There are 11 crystals that contain zirconium to choose from. The aim is a formation energy of -0.6047 eV/atom, within 0.1000 eV/atom. Candidates are calculated one after the other with PBEsol in GPAW. For each candidate, the mean nearest-neighbour distance has already been calculated. We collect these values here.

```
candidate           mean nearest-neighbour distance (Å)
ZrSnSe4 (P-4m2)                                  2.6567
Zr3NbN4 (P4/mmm)                                 2.2280
Sr2ZrTiO6 (P4/mmm)                               2.1341
ZrCu (WC type)                                   2.7982
Zr2SeC (P6_3/mmc)                                2.4283
ZrGe2SnO8 (C222)                                 1.9307
ZrHfRe4 (P6_3mc)                                 2.7270
ZrIr3 (P6_3/mmc)                                 2.7363
Zr2HfSiO8 (Amm2)                                 1.9130
Zr2MoN3 (P-3m1)                                  2.2146
ZrSiO4 (I4_1/amd)                                1.7205
```

For crystals that contain zirconium, earlier results indicate that the mean nearest-neighbour distance and the formation energy tend to rise together. This informs which candidate to try.

First, Sr2ZrTiO6 is calculated. Its formation energy is -3.2674 eV/atom.

Too low. We move to a larger mean nearest-neighbour distance and select ZrCu, with 2.7982 Å. There the value is 0.1563 eV/atom.

The last two results define a straight line. It reaches the target at a mean nearest-neighbour distance of about 2.6506 Å. Among those left, ZrSnSe4 is closest, at 2.6567 Å, and gives -0.6656 eV/atom.

The search is complete after three runs. This is the crystal sought.